## Selection by effective electron mass among crystals that contain zinc

PBEsol calculations in Quantum ESPRESSO, one candidate at a time, seek an effective electron mass of 0.221 mₑ (within 0.010 mₑ) among 15 crystals that contain zinc.

The band gap of each candidate is known from earlier calculations:

| candidate | band gap (eV) |
|---|---|
| Zn4AlInO7 (P6_3/mmc) | 1.3 |
| ZnPb3Se2S2 (Cm) | 0.7 |
| MgZn2Cd2Te5 (Imm2) | 1.1 |
| Zn2GeSnO6 (C2/m) | 1.5 |
| Zn5Cd2Se7 (R3m) | 0.7 |
| Zn4BeCdHg2Te4Se4 (Fmm2) | 0.3 |
| ZnBeCdTe3 (P3m1) | 1.1 |
| ZnBeHgTe3 (P3m1) | 0.5 |
| MgZn2Se3 (P3m1) | 1.4 |
| Rb2K2ZnP2 (R3m) | 0.9 |
| Zn4CdSe5 (R3m) | 0.8 |
| ZnCdSi2O6 (R3) | 3.0 |
| ZnIn2S4 (I-4) | 1.5 |
| ZnAl4CdO8 (Amm2) | 2.9 |
| Zn5HgS6 (P3m1) | 0.9 |

In earlier results for crystals that contain zinc, the effective electron mass is mostly larger where the band gap is larger. Candidates are chosen accordingly. For Zn5HgS6, the first candidate, the effective electron mass is 0.146 mₑ. To bring the value up, Zn2GeSnO6 with a larger band gap (1.5 eV) is calculated next: 0.223 mₑ. This crystal meets the target 0.221 mₑ within the tolerance and ends the search after two runs.